Aim: find which of 14 crystals that contain phosphorus has a formation energy of −0.478 eV/atom, within 0.040 eV/atom. The formation energy is calculated with PBE in VASP, one candidate at a time.

The candidates and their volume per atom, as known from earlier calculations, are as follows.

| candidate | volume per atom (Å³) |
|---|---|
| V5Ag3P6 (I-43m) | 18.58 |
| LiFeP (P4/nmm) | 13.31 |
| V2CdP4O14 (P-1) | 12.39 |
| SiGeSn4P8 (Pm) | 26.29 |
| Y2CoNi2P5 (Ibam) | 14.84 |
| Ga2In3As4P (R3m) | 26.66 |
| FeAuP (P-62m) | 15.36 |
| Pr2Co12P7 (P-6) | 12.42 |
| K2CdPbSbP (Pc) | 36.10 |
| Ga4Sb3P (P-43m) | 27.51 |
| V2AsP7 (Cc) | 16.42 |
| Ga4Sb4As3P5 (Cm) | 25.44 |
| Pb4P (I4/mmm) | 29.07 |
| Hf4Ni3As6P2 (P-4m2) | 16.45 |

The choice uses a trend seen before in crystals that contain phosphorus. Crystals of this kind with a larger volume per atom mostly have a higher formation energy.

1. The first candidate, FeAuP, gives 0.284 eV/atom.
2. The result is too high. Next is a crystal with a smaller volume per atom: V2CdP4O14, with 12.39 Å³. It gives −2.150 eV/atom.
3. A straight line through the last two results puts the target at a volume per atom of about 14.43 Å³. Closest among those left is Y2CoNi2P5 (14.84 Å³), which gives −0.808 eV/atom.

Search ended. Based on the results so far and the search rule, the wanted crystal should have a volume per atom between 14.84 Å³ and 15.36 Å³. No untried candidate lies in this range. The closest result was that of Y2CoNi2P5, with −0.808 eV/atom.